The goal is an ionisation energy of 4.4 eV, within 0.1 eV. The candidates are 13 films with (001) faces. We compute them one by one using PBEsol in GPAW.

First, the known values. Earlier calculations give each candidate's mean nearest-neighbour distance, as listed here.

| candidate | crystal structure | film | mean nearest-neighbour distance (Å) |
|---|---|---|---|
| SnPb2S3(001) | Immm | 12.4 Å | 2.72 |
| SnSe(001) | rock salt | 8.9 Å | 2.87 |
| Al2Ge2O7(001) | C2/c | 4.6 Å | 1.71 |
| TaCuS3(001) | Pnma | 11.7 Å | 2.26 |
| HfTiO4(001) | P2_1 | 15.1 Å | 1.98 |
| Na4ZnCdS4(001) | I222 | 10.9 Å | 2.55 |
| CsI(001) | rock salt | 11.5 Å | 3.79 |
| Ba2Cl3F(001) | – | 9 Å, F at the surface | 2.86 |
| Sc2AlN3(001) | Immm | 9.2 Å | 2.05 |
| SiO2(001) | rutile | 4.0 Å | 1.67 |
| TiO2(001) | Pnma | 9.0 Å | 1.84 |
| GeSnO4(001) | P-42_1m | 6.1 Å | 1.83 |
| Zn3SbP5(001) | – | 14 Å, Sb at the surface | 2.26 |

Earlier results give us a hint for films with (001) faces. Those with a larger mean nearest-neighbour distance mostly have a lower ionisation energy. We let this guide the choice. The first candidate is Sc2AlN3(001). Its ionisation energy comes out at 3.3 eV. That is too low. So we want a crystal whose mean nearest-neighbour distance is smaller. We take SiO2(001), with a mean nearest-neighbour distance of 1.67 Å. It gives 7.0 eV. Fit a line through the two latest results. It suggests a mean nearest-neighbour distance of roughly 1.94 Å. Among the rest, HfTiO4(001) is closest with 1.98 Å. That gives 4.4 eV. This meets 4.4 eV within the tolerance. So the search has found its crystal.